Control of lattice parameter b in ScHO2 (Cmc2_1) by share of O replaced by N

Using VASP at the r2SCAN+D3(BJ) level, we search for the share of O replaced by N at which ScHO2 (Cmc2_1) attains a lattice parameter b of 12.986 Å, to within 0.050 Å. The search is restricted to the discrete settings 0, 6.25, 12.5 and 25 %.

The search begins at 12.5 %, where the value is 13.094 Å. This exceeds the target, and a single run does not indicate the direction of change, so a second run is performed at 0 %, giving 12.779 Å. A linear estimate based on the last two runs places the target near 8.2 %. The closest setting available is 6.25 %, which yields 12.867 Å. Although the results for the adjacent settings 6.25 % and 12.5 % enclose the target of 12.986 Å, neither is sufficiently close. The search therefore ends without a match, the best result being 13.094 Å for 12.5 %. Interpolating linearly gives an estimate of roughly 9.5 %.